This section describes a search for the share of Pt replaced by Au that brings the Young's modulus of Pt (fcc) to 183.75 GPa, within 3.00 GPa. All runs use PBEsol in VASP 6.6.1. Runs can be carried out at 0, 25, 50, 75 and 100 % only.

At 75 %, the starting point, the calculation returns 73.77 GPa. As the value is too low and its dependence on the setting is not yet known, the next run is made at 25 %, with the result 176.40 GPa. Moving in the same direction as before, the next run is made at 0 %. It gives 184.19 GPa. This value agrees with the target of 183.75 GPa within the tolerance, so no further run is required.

The following table records every run described above, in the order of execution.

| share replaced (%) | Young's modulus (GPa) |
|---|---|
| 75 | 73.77 |
| 25 | 176.40 |
| 0 | 184.19 |